## Finding a crystal with a wanted minimum direct gap among sheets that contain iodine

Among 9 sheets that contain iodine, we want one with a minimum direct gap of 2.2 eV, accepting a deviation of up to 0.1 eV. The candidates are run one by one with LDA in CP2K. We start from the mean nearest-neighbour distance of each candidate, which earlier calculations provide:

| candidate | form | mean nearest-neighbour distance (Å) |
|---|---|---|
| CaSnI2F2 | single layer | 2.66 |
| TiAsI | single layer | 2.59 |
| InI3 | single layer | 2.90 |
| YBiI6 | single layer | 2.99 |
| LaIO | single layer | 2.72 |
| BiI3 | single layer | 3.06 |
| GeIBr | turned 180°, I over Ge | 2.85 |
| Cd2AsI | single layer | 2.65 |
| SbI3 | single layer | 3.01 |

Within sheets that contain iodine, earlier results link a larger mean nearest-neighbour distance to a larger minimum direct gap in most cases. This relation shapes the choice of candidates.

The first candidate is BiI3, and its minimum direct gap comes out as 2.6 eV. The result is above the target, which points to a crystal with a smaller mean nearest-neighbour distance. Next is YBiI6 (2.99 Å), giving 3.0 eV. This is a step away from the target. YBiI6 does not follow the rule of thumb, so the mean nearest-neighbour distance cannot be the whole story. Since the value is too high, we picked GeIBr, which has a smaller mean nearest-neighbour distance of 2.85 Å. The result is 2.1 eV. This is within the tolerance, so this crystal is the one sought.